### La2InRu6Si3 (Pmm2): locating the strain along [001] under uniaxial stress that yields a chosen uniaxial stress

This entry records a search for the strain along [001] under uniaxial stress at which La2InRu6Si3 (Pmm2) has a uniaxial stress of 1.813 GPa, to within 0.300 GPa. All runs use PBEsol in VASP. Only the settings -3, -1.5, +1.5 and +3 % were available for the calculations.

The first run, at -1.5 %, gave -1.578 GPa. It is known that more stretching needs more tensile stress. As the present value is too low, the search moved to +1.5 %, which gave 1.081 GPa. The last two results, joined by a straight line, indicate roughly +2.3 %. At +3 %, the closest setting, the result was 1.866 GPa. The target is thus met within the tolerance, and the search concludes.